## Tuning the volume per atom of TiMoN2 (Pmm2) by biaxial strain in the (100) plane

This experiment determines, with PBEsol in GPAW 26.7.0, the biaxial strain in the (100) plane at which TiMoN2 (Pmm2) has a volume per atom within 0.020 Å³ of 9.755 Å³. Calculations can be carried out at the following settings only: -1, 0, +1 and +2 %.

First setting: 0 %. Result: 9.604 Å³. The current result is too low. It is known that stretching a crystal usually gives it more volume, so the search moves to +2 %, where the value is 9.927 Å³.

A straight line through the last two runs reaches the target at about +0.9 %. The nearest available setting is +1 %, which gives 9.764 Å³. This meets the target of 9.755 Å³ within the tolerance, and the search stops here.